The aim was a volume per atom of 11.29 Å³ for TiMoH (Amm2), within 0.02 Å³, by varying the biaxial strain in the (001) plane. Calculations used PBEsol in CP2K. Only -2.4, -1.6, -0.8 and 0 % are available as settings for the runs.

At 0 %, the result is 11.39 Å³. It is known that stretching a crystal usually gives it more volume. The result so far was too high, so the next setting was -1.6 %. This gave 11.17 Å³. From a straight line through the last two results, the target lies at about -0.73 %. At -0.8 %, the closest setting, the value is 11.28 Å³. The search stops here, since the result matches 11.29 Å³ within the tolerance.

All runs described above are collected in the following table, in order.

```
strain (%)  volume per atom (Å³)
0                          11.39
-1.6                       11.17
-0.8                       11.28
```